Target: change in volume per atom of -0.68 %, tolerance 0.10 %. Candidates: 11 point defects in crystals that contain selenium. Method: PBE+D3(BJ). Program: VASP 6.6.1. Calculations are made one candidate at a time. The candidates and their distance to the site's neighbours, as obtained in earlier calculations:

```
candidate   crystal structure                                                                 defect  mean distance to neighbours (Å)
Al2SeS                  P-6m2  Sb-doped, −2.25% biaxial strain in the (0001) plane, cell of 32 atoms                             2.67
TaW3Se8                  Pmm2                                                               12.5% Bi                             3.00
Sn4Se3S5                 P3m1                                                                 25% Ta                             2.53
TaMoTe2Se2                 Cm                                             Bi-doped, cell of 24 atoms                             2.89
InSe                      R3m                                             As-doped, cell of 28 atoms                             2.62
ZrHfSe2S2                P3m1                                             Br-doped, cell of 24 atoms                             2.77
WMoSe2S2                 P3m1   Cl-doped, +1.5% biaxial strain in the (0001) plane, cell of 24 atoms                             2.51
WMo3Te2Se6               P3m1                                             Br-doped, cell of 36 atoms                             2.61
Nb4Se3S5                 P3m1                                                                 20% Cl                             2.53
Sn3Se2S4                P-3m1                                             Br-doped, cell of 36 atoms                             2.88
TiMoSe4                 P-6m2                                              S-doped, cell of 24 atoms                             2.42
```

Earlier results for point defects in crystals that contain selenium show that those with a larger distance to the site's neighbours mostly have a larger change in volume per atom. This guides the choice of candidates.

Candidate 1: Sb-doped Al2SeS. Calculated change in volume per atom: 1.74 %.

Since the value exceeds the target, the search moves to a smaller distance to the site's neighbours. S-doped TiMoSe4, at 2.42 Å, gives -0.68 %.

The search is complete: the crystal sought has been identified after two runs.